Search among 8 crystals of space group I-4m2 that contain selenium for a band gap of 1.008 eV (tolerance 0.040 eV). Each candidate run separately, PBE+D3(BJ) in CP2K 2026.2. Mean nearest-neighbour distance for each candidate, from earlier calculations:

```
candidate   mean nearest-neighbour distance (Å)
Cd5TeSe2S2                                2.625
In2CdSe4                                  2.703
Zn5TeSe2S2                                2.426
Hg3SeS2                                   2.594
Cd2PbSe3                                  2.723
Zn5TeSe4                                  2.484
Hg5TeSe2S2                                2.652
ZnCd2Se3                                  2.567
```

Among crystals of space group I-4m2 that contain selenium, those with a larger mean nearest-neighbour distance have mostly had a smaller band gap in earlier results, so the search uses mean nearest-neighbour distance as a guide.

Began with Hg5TeSe2S2, which gives 0.000 eV.

To bring the result up, Zn5TeSe2S2 is calculated next, with a smaller mean nearest-neighbour distance of 2.426 Å. It gives 1.085 eV.

Too high, so the search moves to a larger mean nearest-neighbour distance. ZnCd2Se3, with 2.567 Å, gives 0.682 eV.

Linear estimate puts the mean nearest-neighbour distance at about 2.453 Å, so Zn5TeSe4 (2.484 Å) is next. It gives 1.016 eV.

Accepted as the crystal looked for. Total: four runs.